## The longitudinal speed of sound of BaMg2Sb2 (P-3m1) versus the share of Sb replaced by As, and where it meets the target

To find the share of Sb replaced by As at which the longitudinal speed of sound of BaMg2Sb2 (P-3m1) comes to 4.755 km/s (within 0.040 km/s), I ran PBEsol calculations in VASP 6.6.1. Settings other than 0, 25, 50, 75 and 100 % could not be run, so only those values are covered.

I began at 50 % and got 4.354 km/s. The result falls short, but one point can't tell which way to move. At 0 %, the second run gives 4.049 km/s. Since the result got worse, the next try is on the opposite side, at 100 %, with 4.760 km/s. That matches 4.755 km/s within tolerance, so the search is done. Exactly 4.755 km/s would fall at about 99.4 %, interpolated between the runs.

The full list of runs, kept in the order they were carried out, is below.

\begin{tabular}{lr}
\hline
share replaced (\%) & longitudinal speed of sound (km/s) \\
\hline
50 & 4.354 \\
0 & 4.049 \\
100 & 4.760 \\
\hline
\end{tabular}